The task is to find which of 10 crystals of four elements has an effective hole mass of 0.7 mₑ, within 0.1 mₑ. We shall calculate the effective hole mass with r2SCAN in GPAW, taking one candidate after another.

Earlier calculations provide the following values of the band gap for the candidates.

```
candidate           band gap (eV)
AlGaIn2S6 (R3)                1.4
Al2GaSbAs2 (I-4m2)            1.4
KAs4ClO6 (P6/mmm)             3.9
HfSiSn2O8 (Pmmm)              2.4
BaNa3LuSe4 (P-43m)            2.9
Na2SrSiS4 (I-42m)             3.6
YSc2InN4 (P2/m)               1.2
MgCdHgS3 (P3m1)               1.2
Zn3Pb3Te5S (P3m1)             0.9
Cd4TeSe2S (Pmm2)              0.8
```

Earlier results for crystals of four elements show that those with a larger band gap mostly have a larger effective hole mass. We use this to guide our choice.

The search starts with Na2SrSiS4, for which we obtain 1.2 mₑ. That is too high, so we pick a crystal with a smaller band gap: BaNa3LuSe4, whose band gap is 2.9 eV. It gives 1.3 mₑ. For BaNa3LuSe4, the result moved away from the target, not towards it. The band gap clearly does not tell the whole story, so the search goes on. We are above the target, so we go to AlGaIn2S6, whose band gap is smaller at 1.4 eV. This gives 0.7 mₑ. This is close enough, so this crystal is our answer after three runs.